I am looking for a crystal among 9 crystals that contain zinc whose band gap is 0.810 eV, give or take 0.070 eV. Each candidate is calculated separately with PBEsol+U in VASP 6.6.1. All structures used here had already been relaxed with r2SCAN. I start from the mean atomic mass, which is available for all candidates:

| candidate | mean atomic mass (u) |
|---|---|
| Zn3MoN4 (Pmn2_1) | 44 |
| Zn5CdS6 (P3m1) | 53 |
| ZnIn4P4S (R3m) | 68 |
| ZnCdSe2 (Pmn2_1) | 84 |
| CaZn2P2 (P-3m1) | 47 |
| ZnAu2GeTe4 (I-4) | 130 |
| ZnSnO2 (Pm) | 54 |
| ZnCu2GeSe4 (Aem2) | 73 |
| MgZnSeS (P3m1) | 50 |

Earlier results for crystals that contain zinc show that those with a higher mean atomic mass mostly have a smaller band gap. This relation guides the choice among the candidates.

For Zn5CdS6, the first candidate, I get 1.624 eV. The value lies above the target, which points to a higher mean atomic mass. The next candidate is ZnCdSe2, with 84 u, and it yields 0.821 eV. That matches the target of 0.810 eV, and the search ends after two runs.